Fermi velocity of crystals that contain sulfur: search for a target value

The task is to find which of 9 crystals that contain sulfur has a Fermi velocity of 4.8 ×10⁵ m/s, within 0.2 ×10⁵ m/s. The Fermi velocity is calculated for one candidate at a time with PBE+D3(BJ) in CP2K 2026.2.

Values of volume per atom for each candidate, from earlier calculations, are listed below.

| candidate | structure | volume per atom (Å³) |
|---|---|---|
| GeSnCS | R3m | 19.81 |
| BiS3 | R3m | 24.13 |
| CaS3 | Pmm2 | 20.84 |
| CdSnS2 | P4/mmm | 22.12 |
| AgS | zinc blende | 22.33 |
| LuS | rock salt | 18.79 |
| AgS2N | Imm2 | 17.53 |
| NaS | zinc blende | 30.33 |
| GaS | zinc blende | 24.85 |

In earlier results for crystals that contain sulfur, volume per atom and Fermi velocity mostly change in opposite directions. Candidates are chosen accordingly.

For NaS, the first candidate, the calculated Fermi velocity is 1.2 ×10⁵ m/s. The result falls short of the target. The next candidate has a smaller volume per atom: BiS3 (24.13 Å³), which gives 4.0 ×10⁵ m/s. A straight line through the last two results puts the target at a volume per atom of about 22.36 Å³. Of the remaining candidates, AgS comes nearest (22.33 Å³), and it gives 4.8 ×10⁵ m/s. The result matches the target, which identifies this crystal as the one sought and ends the search.